Aim of this series: pick out, from 14 crystals of space group I4/mmm, a crystal with a density of 5.5 g/cm³ within 0.3 g/cm³, calculating one candidate at a time with PBEsol in SIESTA.

Candidates, with their mean atomic mass already known:

```
candidate   mean atomic mass (u)
La2AsO2                    76.95
V2SeO2                     42.57
LaPd2Ge2                   99.40
Li2Ta2PbO7                 57.91
Hf2Au                     184.65
VSi2                       35.70
CaAg3                      90.92
Al2In                      56.26
LaCo2B2                    55.68
La2CuO4                    57.91
CaLi2                      17.99
VAl3                       32.97
HfAlPd2                   104.58
Sr2Bi                     128.07
```

For crystals of space group I4/mmm, earlier results showed mean atomic mass and density rising together: where the mean atomic mass was higher, the density was mostly higher as well. The candidates were chosen accordingly.

1. The search began with CaLi2. Result: 1.1 g/cm³.
2. Since the value was too low, the next candidate needed a higher mean atomic mass. La2AsO2, at 76.95 u, was run and gave 6.1 g/cm³.
3. Since the value was too high, the next candidate needed a lower mean atomic mass. Li2Ta2PbO7, at 57.91 u, was run and gave 8.1 g/cm³.
4. The result for Li2Ta2PbO7 moved away from the target, against the rule of thumb, so the mean atomic mass was not all that counted. The search went on. To bring the value down toward the target, a lower mean atomic mass was tried: VAl3, at 32.97 u, which gave 3.8 g/cm³.
5. Linear estimate from the last two results: target at a mean atomic mass of about 42.83 u. Closest remaining candidate was V2SeO2 (42.57 u). Result: 5.7 g/cm³.

That matched the target of 5.5 g/cm³ within the tolerance, and the search among crystals stopped here.